For SiGeN2O (P2_1), the task is to locate the thickness of a film with (100) faces that gives an electron affinity of 4.3 eV, with a tolerance of 0.1 eV. The runs are done with PBE in Quantum ESPRESSO. The calculations can only be run at the following settings: 4.8, 9.7, 14.5 and 19.3 Å.

The search begins at 9.7 Å, where the value is 4.0 eV. The result is too low, but from one point we cannot yet see the direction. A second run at 4.8 Å gives 4.2 eV. The result therefore meets the target of 4.3 eV within the tolerance, and we end the search.